### Choosing the thickness of a film with (010) faces to tune the density of states near the Fermi level of HfTiN (Cmmm)

We searched for the thickness of a film with (010) faces that brings the density of states near the Fermi level of HfTiN (Cmmm) to 0.694 states/eV per atom within 0.010 states/eV per atom, using r2SCAN+rVV10 in VASP 6.6.1. Relaxation of the structures was done earlier with PBEsol. We can run at 3.7, 7.5, 11.2 and 14.9 Å and at no other setting.

The run at 7.5 Å comes first and gives 0.813 states/eV per atom.

The value is too high. With only one point, the direction is unclear, so we try 14.9 Å, which gives 0.699 states/eV per atom.

The result is within tolerance, which ends the search after two runs.